Screening crystals of space group I4/mmm by elastic constant C13

Which of 10 crystals of space group I4/mmm has an elastic constant C13 of 143.9 GPa, within 3.0 GPa? The elastic constant C13 is calculated for one candidate at a time with SevenNet-0 in SevenNet.

From earlier calculations, the candidates have the following formation energies:

<table>
<tr><th>candidate</th><th>formation energy (eV/atom)</th></tr>
<tr><td>Ce2AsO2</td><td>-2.72</td></tr>
<tr><td>Ba4PbO5</td><td>-2.25</td></tr>
<tr><td>Hf4CN2</td><td>-1.36</td></tr>
<tr><td>Mg5Cd2O7</td><td>-2.15</td></tr>
<tr><td>NiCu2Ag</td><td>0.14</td></tr>
<tr><td>Sr4Hf3O10</td><td>-3.33</td></tr>
<tr><td>Nd2CuS4</td><td>-1.42</td></tr>
<tr><td>Ce2InO2</td><td>-2.45</td></tr>
<tr><td>ZrCo2Si6</td><td>-0.42</td></tr>
<tr><td>Al2Mo</td><td>-0.35</td></tr>
</table>

The choice follows a trend from earlier results for crystals of space group I4/mmm: where the formation energy is higher, the elastic constant C13 is mostly higher as well.

The search starts with Mg5Cd2O7, which yields 113.5 GPa. This is too low, so the next candidate has a higher formation energy: Hf4CN2, at -1.36 eV/atom. It gives 122.5 GPa. To raise the value, the next choice has a higher formation energy: ZrCo2Si6, with -0.42 eV/atom, giving 143.2 GPa. This is the crystal the search was looking for. It took three runs.